The aim is to find, among 15 crystals that contain sodium, a crystal whose volume per atom equals 22.27 Å³ to within 0.70 Å³. Candidates are evaluated successively by PBE calculations with VASP. The following table gives the known mean atomic mass for all candidates.

| candidate | structure | mean atomic mass (u) |
|---|---|---|
| NaZrS2 | R3m | 45 |
| Na5Au3O4 | I4/mmm | 64 |
| NaBF4 | Cmcm | 18 |
| NaLiTi4O6 | P-3m1 | 26 |
| NaLaTi2S6 | Amm2 | 45 |
| Na2VZnO4 | P-6m2 | 28 |
| Na4CoSn2 | C2/m | 55 |
| CsNaCd8Bi6 | Pmmm | 144 |
| Na2S | P6_3/mmc | 26 |
| NaLiTaNbO6 | Cm | 40 |
| NaCl | NiAs type | 29 |
| BaNaSrLiH6 | F-43m | 26 |
| CsKNa2Au4 | Pmmm | 126 |
| NaCuH2Se2 | Pccm | 41 |
| Na3Nd3CoP4 | P6_3mc | 62 |

For crystals that contain sodium, prior data suggest that the mean atomic mass and the volume per atom rise together: a higher mean atomic mass mostly coincides with a larger volume per atom. This relation is used to guide the search. We begin with Na2VZnO4, for which the volume per atom comes out as 13.44 Å³. The value lies below the target. The next candidate, Na3Nd3CoP4, has a higher mean atomic mass of 62 u and gives 22.62 Å³. This crystal is therefore the one sought, and the search ends after two runs.